Among 11 crystals of space group Imm2, the goal is an estimated Vickers hardness of 7.4 GPa, within 0.2 GPa. Candidates are calculated individually with PBEsol using VASP 6.6.1.

The formation energy values below come from earlier calculations, one for each candidate.

| candidate | formation energy (eV/atom) |
|---|---|
| Al3P2N | -0.73 |
| AlIn2SbP2 | -0.18 |
| AlGaInAs3 | -0.30 |
| Al2InP2N | -0.53 |
| AlGaInP3 | -0.37 |
| In3Sb2P | -0.09 |
| AlGa3InAs5 | -0.30 |
| Al3B2As3P2 | -0.14 |
| AlGaInSb3 | -0.08 |
| Ga3As2P | -0.34 |
| Ga5As4P | -0.33 |

For crystals of space group Imm2, earlier results show that those with a higher formation energy mostly have a lower estimated Vickers hardness. That helps decide which candidate to try next.

I started with AlGaInP3, whose estimated Vickers hardness comes out as 6.4 GPa.

This is too low. Going to a lower formation energy leads to Al2InP2N, at -0.53 eV/atom, which gives 7.4 GPa.

That is within tolerance, so this crystal is the answer to the search.